**The band gap of crystals of four elements: locating a target value**

Which crystal has a band gap of 0.7 eV, within 0.1 eV? There are 13 crystals of four elements to choose from. We calculate the band gap for one at a time, with r2SCAN in VASP 6.6.1. Before these calculations, the structures had been relaxed with PBEsol.

We start from the mean atomic mass, which is known for all candidates:

```
candidate   structure  mean atomic mass (u)
CaMg2BiAs        P3m1                  74.5
Zr2SiGeO8          P3                  34.3
ZrHfSn2O8          Pm                  52.9
LiPb2BiO6          R3                  72.6
Hf2TiVO8           P2                  48.6
MgCdAgSn        F-43m                  90.8
CaTi2PbO6        Pmm2                  43.9
HgGeTeSe       P4/mmm                 119.9
ScInCo6N2      P4/mmm                  54.1
MnFeNiPd         P4mm                  69.0
CuAg2PdSn2       Immm                 103.9
Al3Ga2As4P      I-4m2                  55.1
MgPb2SeS2        P3m1                  97.0
```

To choose, we look at earlier results for crystals of four elements. There, a smaller band gap mostly goes with a higher mean atomic mass.

1. For CaMg2BiAs, the first candidate, we get 1.1 eV.
2. We are too high. A crystal with a higher mean atomic mass should help. MgPb2SeS2 has 97.0 u and gives 0.7 eV.

Done. MgPb2SeS2 gives 0.7 eV, which meets the target of 0.7 eV.